In this exercise we search among 10 crystals of three elements for one whose longitudinal speed of sound is 7.89 km/s within 0.20 km/s. Each candidate is calculated in turn with SOGGA11 in VASP 6.6.1. For each candidate, the mean nearest-neighbour distance has been calculated before, and we gather these values in the table below.

| candidate | mean nearest-neighbour distance (Å) |
|---|---|
| V2SnC (P6_3/mmc) | 2.29 |
| B3PN2 (Imm2) | 1.63 |
| ScInN2 (P4/nmm) | 2.25 |
| Mg3BN3 (P4/mmm) | 1.76 |
| RuSbO3 (R3c) | 2.07 |
| Ca2AuP (Heusler) | 3.14 |
| Sr2AuP (Heusler) | 3.32 |
| ZnSnAs2 (I-42d) | 2.51 |
| Ba2AuP (Heusler) | 3.44 |
| ZnGeAs2 (I-42d) | 2.44 |

Earlier results for crystals of three elements show that mean nearest-neighbour distance and longitudinal speed of sound mostly move in opposite directions, so that a larger mean nearest-neighbour distance tends to go with a smaller value of longitudinal speed of sound. We use this to guide the choice among the candidates.

1. We start with Sr2AuP, for which the calculation gives 3.44 km/s.
2. This is too low, so we turn to a crystal with a smaller mean nearest-neighbour distance: ZnGeAs2, whose mean nearest-neighbour distance is 2.44 Å. It gives 4.59 km/s.
3. We are below the target and therefore move to a smaller mean nearest-neighbour distance. For Mg3BN3, at 1.76 Å, we find 7.87 km/s.

This crystal is therefore the one we were looking for.